Reaching a wanted lattice parameter c in VWB2 (Amm2): a scan of the share of B replaced by C

For VWB2 (Amm2), the share of B replaced by C is varied until the lattice parameter c reaches 7.8473 Å within 0.0200 Å, with each run calculated by r2SCAN in GPAW. The choice is limited to 0, 25, 50 and 75 %, because runs were possible only at these settings.

We start at 0 %, which gives 8.2322 Å. With the first run at the limit of the range and its value too high, only the settings on the far side were left to try. 25 % came next and gave 8.1587 Å. The value approached the target but did not reach it, so 50 % is tried next and gives 8.0412 Å. A linear estimate from the last two runs puts the target at about 91 %, so the next run is at 75 %, the nearest setting available. It gives 7.8433 Å. This is within the tolerance, so the search ended after four runs.